The task is to find the biaxial strain in the (0001) plane at which ZrCdB2O6 (R-3) has a band gap of 3.72 eV, within 0.02 eV. The runs use PBE in GPAW. Only the following settings are available: -1, 0, +1 and +2 %.

The search begins at 0 %, with a result of 3.84 eV.

A second run is needed to find the direction, since the value is too high. At +2 % it gives 3.61 eV.

Draw a straight line through the last two results. It meets the target at roughly +1.0 %. Next run: +1 %, giving 3.73 eV.

The result is close enough to the target 3.72 eV. No further run is needed.